The target is a lattice parameter a of 5.86 Å ± 0.02 Å for InSe (rock salt). The share of In replaced by Al is varied, and each setting is evaluated with HSE06 in the unnamed code. Runs can be carried out at 0, 25, 50, 75 and 100 % and at no other settings.

An initial calculation at 100 % resulted in 5.42 Å. The first run was made at the extreme end of the available settings, and its result was too low. Only settings on one side therefore remain, and 50 % was taken next. It gave 5.67 Å. This moved towards the target without reaching it. Continuing in the same direction, 25 % gave 5.76 Å. The last step went in the right direction but not far enough, so the next run was made further on, at 0 %. It gave 5.85 Å. The target of 5.86 Å is thereby met within the tolerance, and the search was stopped.